**Which strain along [001] under uniaxial stress gives Y3AlGa3InN8 (Pm) the right mean nearest-neighbour distance**

So, for Y3AlGa3InN8 (Pm): which strain along [001] under uniaxial stress brings its mean nearest-neighbour distance to 2.035 Å, to within 0.001 Å? We'll work it out with PBE, using VASP. The runs are limited to 0, +1, +2 and +3 %, with nothing in between.

First try: 0 %, which gives 2.029 Å. So far the result is too low. The physics helps here: stretching a crystal usually moves its atoms apart. Following that, we pick +1 %, which comes out at 2.032 Å. A straight line through the last two runs hits the target at about +2.0 %. The nearest setting we can use is +2 %, which gives 2.035 Å. That lands inside the tolerance around the target of 2.035 Å, so we stop.